Sought: one of 8 crystals of space group P-3m1 that contain platinum with a Young's modulus of 179.2 GPa, within 5.0 GPa. Candidates are calculated one at a time with MACE-MPA-0 in MACE. Earlier calculations give the formation energy for each candidate, as follows.

```json
[
  {"candidate": "CrPtSb2", "formation energy (eV/atom)": -0.207},
  {"candidate": "Au2PtSnO4", "formation energy (eV/atom)": -0.622},
  {"candidate": "HgPt2Te3", "formation energy (eV/atom)": -0.370},
  {"candidate": "PdPtTe2", "formation energy (eV/atom)": -0.324},
  {"candidate": "Co2PtSi6", "formation energy (eV/atom)": -0.468},
  {"candidate": "Cu2Pt3", "formation energy (eV/atom)": 0.123},
  {"candidate": "Cu5Pt", "formation energy (eV/atom)": -0.042},
  {"candidate": "PtRu5", "formation energy (eV/atom)": 0.088}
]
```

Earlier results for crystals of space group P-3m1 that contain platinum show that a higher formation energy mostly goes with a higher Young's modulus. This guides the choice of candidates.

For HgPt2Te3, the first candidate, the Young's modulus is 28.2 GPa. The result lies below the target, so CrPtSb2 is tried next, as its formation energy is higher (−0.207 eV/atom). It gives 90.2 GPa. The last two results, joined by a straight line, suggest a formation energy of about 0.027 eV/atom. The nearest candidate still available is PtRu5 at 0.088 eV/atom. It gives 461.5 GPa. This is too high, so the next candidate has a lower formation energy: Cu5Pt, with −0.042 eV/atom. It gives 154.7 GPa. The search found no match. By the results and the search rule, the wanted crystal should have a formation energy from −0.042 eV/atom to 0.088 eV/atom, and no untried candidate lies in that range. The closest result was 154.7 GPa, for Cu5Pt.